Which biaxial strain in the (010) plane gives Sr2ScNbO6 (Amm2) a volume per atom of 12.753 Å³, within 0.050 Å³? Runs with PBEsol in VASP 6.6.1 settle it. No setting other than -3, -1.5, 0, +1.5 and +3 % can be run.

We start at 0 % and obtain 13.255 Å³. The current result is too high. Because stretching a crystal usually gives it more volume, the step goes to -1.5 %. It gives 12.998 Å³. The linear estimate from the last two runs is about -2.9 %, so the next run is at -3 %, the closest available setting: 12.755 Å³. That meets the target 12.753 Å³ within the tolerance. Search complete after three runs.